**Selection of crystals that contain silicon by density**

Which of 13 crystals that contain silicon has a density of 6.57 g/cm³, within a tolerance of 0.20 g/cm³? To answer this, the density is computed for each candidate in turn with PBE in the unnamed code.

The table below gives the mean atomic mass, known in advance, for every candidate.

```
candidate	structure	mean atomic mass (u)
Ni3Mo2Si	Cmmm	66.0
Si3Cl	Fm-3m	29.9
Si3C2	P-3m1	21.7
Zn2Ga3Si3N8	P1	33.5
MgSi2N	P6/mmm	23.6
Si5Ge2	R32	40.8
Co3Si2	P-3m1	46.6
Hf4Si	P4/nbm	148.4
CuSi	P4/mmm	45.8
SiGeTe2S2	I4/mmm	70.0
SiSn5	P-62m	103.6
Si3As	R-3m	39.8
CoSi3	Cu3Au type	35.8
```

The choice of candidates rests on earlier findings for crystals that contain silicon, according to which their mean atomic masses and densities mostly increase together.

The search begins with Ni3Mo2Si, for which the calculation gives 7.58 g/cm³. This result is too high, so a crystal with a lower mean atomic mass is taken next: Co3Si2, whose mean atomic mass is 46.6 u. It gives 6.66 g/cm³. The result matches the target of 6.57 g/cm³, so this crystal is the one sought, found after two runs.